**Searching among gallium-doped crystals for a crystal with a chosen substitution energy**

The aim is to find which of 9 gallium-doped crystals has a substitution energy of -0.257 eV, within 0.040 eV, calculating one candidate at a time with PBE in the unnamed plane-wave code. Earlier calculations already provide change in volume per atom for all candidates, summarised in this table.

```
candidate,crystal structure,defect,change in volume (%)
In2Ni3S2,R-3m,"Ga-doped, cell of 28 atoms",-1.315
CaSiGe,R3m,"Ga-doped, cell of 36 atoms",0.742
SiGe,P2_1,"Ga-doped, cell of 32 atoms",0.539
HfGe2Sn,R3m,"Ga-doped, cell of 28 atoms",-1.619
Zn2Al5,C2/m,"Ga-doped, cell of 35 atoms",0.430
Si4Ge5Sn,I-4m2,"Ga-doped, cell of 30 atoms",0.570
Co3NiSi8,Pmmm,"Ga-doped, cell of 24 atoms",1.191
La2FeCoSi2,P-4m2,"Ga-doped, cell of 24 atoms",0.716
FeCoPd2,Pmmm,"Ga-doped, cell of 32 atoms",0.394
```

Earlier results for gallium-doped crystals show that those with a larger change in volume per atom mostly have a higher substitution energy. This guides the choice among the candidates. The search begins with Ga-doped In2Ni3S2, which gives 0.180 eV. Since the result is too high, Ga-doped HfGe2Sn is chosen next for its smaller change in volume per atom of -1.619 %, and it gives -0.281 eV. That matches -0.257 eV closely enough, so the search stops after two runs.